The goal is the biaxial strain in the (001) plane at which ScNiSb (half-Heusler) has a minimum direct gap of 1.412 eV, to within 0.007 eV. Each run uses SCAN in GPAW. Before these calculations, each structure was relaxed with PBEsol. Runs are possible only at 0, +0.75, +1.5 and +2.25 %.

We start at 0 % and get 1.430 eV.
The result is too high, and the first run sat at the edge of the range. So only one direction is left. Running +1.5 % gives 1.363 eV.
By a linear estimate, the target lies at about +0.40 %. The closest available setting is +0.75 %, and it gives 1.412 eV.
That is within the tolerance, so no further run is needed. Total: three runs.